Search over biaxial strain in the (001) plane for a target density in FeCuI4 (Cm)

We want to know the biaxial strain in the (001) plane at which FeCuI4 (Cm) has a density of 5.998 g/cm³, to within 0.020 g/cm³. The runs below were done with rev-vdW-DF2 in VASP. Keep in mind that runs exist for -4.5, -3, -1.5 and 0 % only.

Starting at −1.5 %, we obtain 5.890 g/cm³. Given that the value is too low and that stretching a crystal usually lowers its density, the appropriate next setting is −4.5 %. It yields 6.129 g/cm³. The last two runs, joined by a straight line, point to about −2.9 %. The nearest available setting is −3 %. It gives 6.007 g/cm³. This is within the tolerance, so the search stops here.

The following table gathers the runs discussed above and keeps the order in which they were made.

```
strain (%),density (g/cm³)
-1.5,5.890
-4.5,6.129
-3,6.007
```